### A worked search: mean nearest-neighbour distance across crystals of space group P-4m2

We have 16 crystals of space group P-4m2. We want one with a mean nearest-neighbour distance of 2.315 Å, give or take 0.050 Å. Each candidate is calculated in turn, using MACE-MPA-0 in MACE 0.3.16. We already know the mean atomic mass for every candidate. Here it is:

```
candidate    mean atomic mass (u)
Al2CO                        20.5
ZnSiP2                       38.9
Ti2Pt2SnPb                  135.3
HfTiS4                       59.1
LiTlSnAs2                    96.0
EuLu3Cd2Hg2                 162.9
MnFeCo2Ni4                   57.9
KNa3Al2In2                   49.0
Mg2ZnCdO4                    36.3
In3AgSe2N2                   79.8
MgCd3Cu8                     72.5
HgPbTe2                     165.7
B2SbAs                       54.6
HfNbSe4                      97.9
Co4Ni3Mo                     63.5
Al3CuP2Te2                   57.7
```

For crystals of space group P-4m2, past results show a trend. When the mean atomic mass is higher, the mean nearest-neighbour distance is mostly larger as well. We let this guide the search.

The first candidate is LiTlSnAs2. Its mean nearest-neighbour distance comes out at 2.836 Å. Above the target, so the next candidate should have a lower mean atomic mass. Mg2ZnCdO4, at 36.3 u, gives 2.025 Å. A linear estimate from the last two results points to a mean atomic mass near 57.6 u. The closest remaining candidate is Al3CuP2Te2, with 57.7 u. Its result is 2.466 Å. Draw a straight line through the last two results. It puts the target at a mean atomic mass of about 50.4 u. Of the candidates left, KNa3Al2In2 comes nearest, at 49.0 u. It gives 3.167 Å. Against expectation, KNa3Al2In2 moved us away from the target. The mean atomic mass does not settle everything. We continue the search. Since the value exceeds the target, the next candidate should have a lower mean atomic mass. This is ZnSiP2, at 38.9 u, which yields 2.316 Å. So this is the crystal that matches the target of 2.315 Å. The search ends.